We have 12 crystals that contain hafnium. We want one with an effective hole mass of 1.79 mₑ, give or take 0.06 mₑ. Each candidate is calculated separately with PBEsol in GPAW 26.7.0. Before we start, let us look at what is known. Earlier calculations provide the band gap of each candidate. The table lists them.

<table>
<tr><th>candidate</th><th>structure</th><th>band gap (eV)</th></tr>
<tr><td>ZrHfTi2O8</td><td>I-4m2</td><td>3.51</td></tr>
<tr><td>Hf2SiSnO8</td><td>Pm</td><td>2.77</td></tr>
<tr><td>SrHfS3</td><td>P3m1</td><td>1.25</td></tr>
<tr><td>ZrHfPb2O6</td><td>I4mm</td><td>2.11</td></tr>
<tr><td>Hf2CoAuSn2</td><td>R3m</td><td>0.80</td></tr>
<tr><td>Hf2GeSnO8</td><td>Cmm2</td><td>2.44</td></tr>
<tr><td>ZrHf2TiO8</td><td>P2/m</td><td>2.36</td></tr>
<tr><td>HfSi7C8</td><td>P3m1</td><td>0.86</td></tr>
<tr><td>Sr2HfO4</td><td>I4/mmm</td><td>3.56</td></tr>
<tr><td>HfTi2SiO8</td><td>Immm</td><td>1.90</td></tr>
<tr><td>Zr5HfN6O3</td><td>Cm</td><td>1.66</td></tr>
<tr><td>Sr2ZrHfO6</td><td>P4/m</td><td>3.42</td></tr>
</table>

Earlier results for crystals that contain hafnium show a trend. Those with a larger band gap mostly have a larger effective hole mass. We use this to guide our choice. First we calculate HfSi7C8. The result is 0.82 mₑ. This result is too low. So we pick a crystal with a larger band gap. We choose HfTi2SiO8, whose band gap is 1.90 eV. It gives 1.77 mₑ. That is a match. The crystal meets the target of 1.79 mₑ, and the search ends after two runs.